### Finding the right biaxial strain in the (0001) plane for a chosen maximum atomic spin moment in CoIr (NiAs type)

We look for the biaxial strain in the (0001) plane that gives CoIr (NiAs type) a maximum atomic spin moment of 1.420 μB, within 0.005 μB. Each run is an LDA calculation in FLEUR MaX-R8.1. Before these calculations, the structures had been relaxed with PBE. Runs were possible at a fixed set of settings only. These were 0, +1.2, +2.4 and +3.6 %.

At 0 %, the calculation gives 1.345 μB. The search began at an extreme setting. The result came out too low. Only settings on one side can raise it, so +1.2 % is next. The new value is 1.389 μB. A straight line through the last two runs hits the target at about +2.0 %. The nearest available setting is +2.4 %. It gives 1.421 μB. That is within the tolerance, and the search ends.